At which pressure does the lattice parameter b of Ag2AuBi2 (Cmce) come to 8.500 Å, within 0.004 Å? Calculations with PET-OMAD-S in UPET answer this. For this exercise, the available settings are limited to 0, 0.5, 1 and 2 GPa.

We start at 0 GPa and obtain 8.521 Å.

So far the result is too high, and it is known that pressure usually shortens the lattice parameters. The search therefore continues with 1 GPa and obtains 8.479 Å.

Taking a straight line through the last two points, the target falls at about 0.50 GPa. Running at the nearest setting, 0.5 GPa, gives 8.499 Å.

The target of 8.500 Å is now met within the tolerance, and the search is complete.